**Finding the biaxial strain in the (001) plane that gives SnO2 (rutile) a target in-plane stress**

Here we search for the biaxial strain in the (001) plane that brings the in-plane stress of SnO2 (rutile) to 6.22 GPa within 0.70 GPa, using PW91 in SIESTA. We can only run the calculation at the following settings: -3, -1.5, +1.5 and +3 %.

The first run, at −1.5 %, gives −3.75 GPa.

The current value is too low, and since more stretching needs more tensile stress, we choose +1.5 % for the next run. It yields 3.40 GPa.

Fitting a straight line through the last two results gives about +2.7 %. The next run is at +3 %, as close as we can get, and it gives 6.33 GPa.

With this, we are within the tolerance of the target, and no further runs are needed.

Here are the runs from this section once more, in the order in which they were done.

| strain (%) | in-plane stress (GPa) |
|---|---|
| −1.5 | −3.75 |
| 1.5 | 3.40 |
| 3 | 6.33 |